Screening crystals of space group R32 that contain sulfur for a target density

Among 8 crystals of space group R32 that contain sulfur, a crystal with a density of 2.0 g/cm³, within 0.2 g/cm³, was sought. Candidates were calculated one after another using SevenNet-l3i5 in SevenNet. Each candidate is listed below with its mean atomic mass, which was known before the search.

```
candidate  mean atomic mass (u)
Al3S2                        29
Sc4S3O3                      32
Mg3S2                        27
AlInS3                       48
LaYAl2S6                     47
GaInS3                       56
Ni3S2                        48
Zr3Te2S                      93
```

Among crystals of space group R32 that contain sulfur, a higher mean atomic mass had mostly gone with a higher density in earlier results, and the choice was guided by this. The search began with LaYAl2S6, whose density came out as 3.9 g/cm³. The result was above the target, so the next candidate had a lower mean atomic mass. This was Mg3S2 (27 u), which gave 2.1 g/cm³. This crystal met the tolerance, and the search ended with it. In total, two runs were made.